We seek, among 9 films with (11-20) faces, one with an ionisation energy of 6.012 eV (tolerance 0.100 eV). Candidates are calculated one by one with HSE06 in VASP. All structures were first relaxed using r2SCAN. The candidates and their band gaps, as found in earlier calculations, are given in the table.

| candidate | crystal structure | film | band gap (eV) |
|---|---|---|---|
| ZnHgTeSe(11-20) | R3m | 8.6 Å | 1.847 |
| Cd4Te2SeS(11-20) | R3m | 8.8 Å | 2.182 |
| GaInP2(11-20) | P3m1 | 6.0 Å | 1.794 |
| AlGeP(11-20) | P3m1 | 9.8 Å | 0.852 |
| TiO2(11-20) | P6_222 | 9.5 Å | 4.521 |
| LiTaO3(11-20) | R3c | 10.4 Å | 5.032 |
| HgCdTe2(11-20) | P3m1 | 9.2 Å | 1.819 |
| TiSiC2(11-20) | P3m1 | 8.1 Å | 1.788 |
| MgTe(11-20) | wurtzite | 13.8 Å | 3.410 |

Among films with (11-20) faces, a larger band gap has mostly gone with a higher ionisation energy in earlier results, and we use this to choose. We begin with TiO2(11-20), which gives 8.258 eV. The value is too high. Moving to a smaller band gap, TiSiC2(11-20) (1.788 eV) gives 4.705 eV. Too low. We therefore take Cd4Te2SeS(11-20), whose band gap is larger (2.182 eV), and obtain 6.029 eV. This crystal therefore meets the requirement, which ends the search.